## Ga2In2Se3S (P3m1): band gap against biaxial strain in the (0001) plane

Exercise: at which biaxial strain in the (0001) plane does the band gap of Ga2In2Se3S (P3m1) reach 0.8 eV, within 0.1 eV? We answer this with PBE+D3(BJ) calculations in the unnamed plane-wave code. Consider only -2, -1, 0, +1 and +2 %, since runs at any other setting are not possible here.

At 0 %, the calculation yields 0.4 eV.

This is too low. One run does not show which direction raises the value, so a second run is made at -2 %. It gives 0.8 eV.

The tolerance is satisfied, and the search is complete.